Calculations with PBEsol in VASP are used to find, among 11 crystals that contain lithium, one whose refractive index equals 2.059 within 0.040. One candidate is calculated at a time.

The table below lists, for each candidate, the band gap obtained in earlier calculations.

| candidate | structure | band gap (eV) |
|---|---|---|
| Na2LiRh3O6 | C2/m | 1.2 |
| LiZnInS2 | I-4m2 | 1.4 |
| RbNaLi2O2 | Pmn2_1 | 1.6 |
| LiI | rock salt | 4.3 |
| Li2PtF6 | P4_2/mnm | 2.4 |
| LiH2ClO | Cmcm | 5.5 |
| LiMgP | half-Heusler | 1.4 |
| Li7VO6 | R3 | 1.8 |
| LiC | Immm | 3.2 |
| Li4Ti2SiGeO10 | P-4m2 | 3.5 |
| LiAl3As2Se2 | P-4m2 | 1.8 |

Earlier results for crystals that contain lithium show that those with a larger band gap mostly have a lower refractive index. This guides the choice of the next candidate.

For LiZnInS2, the first crystal calculated, the refractive index is 2.927. To bring the result down, a crystal with a larger band gap is chosen, namely LiI at 4.3 eV, and it yields 2.085. With this result the target of 2.059 is met within the tolerance, and this crystal is therefore the answer.